MgCdF4 (Cmmm): setting the mean nearest-neighbour distance by biaxial strain in the (001) plane

At what biaxial strain in the (001) plane does the mean nearest-neighbour distance of MgCdF4 (Cmmm) reach 2.0298 Å, within 0.0007 Å? Calculations with PET-MAD-S 1.6 in UPET answer this. The choice of settings is fixed. Calculations can be done at -0.5, 0, +0.5 and +1 %, and at no other values.

We start at 0 %. The result is 2.0319 Å. Here the result is too high. It is known that stretching a crystal usually moves its atoms apart. Following this, we try -0.5 %. It yields 2.0284 Å. No setting meets the tolerance. The target of 2.0298 Å lies between the results for -0.5 % and 0 %, which are neighbours. Neither is close enough. The closest is -0.5 %, with 2.0284 Å. A straight line between the two results reaches the target at about -0.30 %.